### Search over biaxial strain in its plane for a set film height in SnSe2 (single layer)

This brief seeks the biaxial strain in its plane that brings the film height of SnSe2 (single layer) to 3.154 Å within 0.006 Å, using SevenNet-l3i5 in SevenNet. No settings other than -1.2, 0, +1.2 and +2.4 % are available for calculation.

A first run at 0 % yields 3.194 Å.

This is too high, and one run does not show which way to move, so a second run is made at +1.2 %. It gives 3.155 Å.

This is within the tolerance, so the search ends.